In this section I look for the pressure that brings the density of Sr2TiSnO6 (Fm-3m) to 5.86 g/cm³, within 0.01 g/cm³, with calculations done in LAMMPS at the rigid-ion Morse level. Only the settings 0, 1.5, 3, 4.5 and 6 GPa were available for the runs.

At 0 GPa, the first calculation gives 5.71 g/cm³.

Physics gives a clear hint here: pressure raises the density. With the value too low, the next setting to try was 3 GPa, and it produced 5.81 g/cm³.

According to a straight line through the last two points, the target lies at about 4.5 GPa. The nearest setting that can be used is 4.5 GPa, which gives 5.86 g/cm³.

That is within the tolerance, so this run concluded the search.

To give a complete picture, the runs are set out below in the same order in which they were made.

```
pressure (GPa)  density (g/cm³)
0                          5.71
3                          5.81
4.5                        5.86
```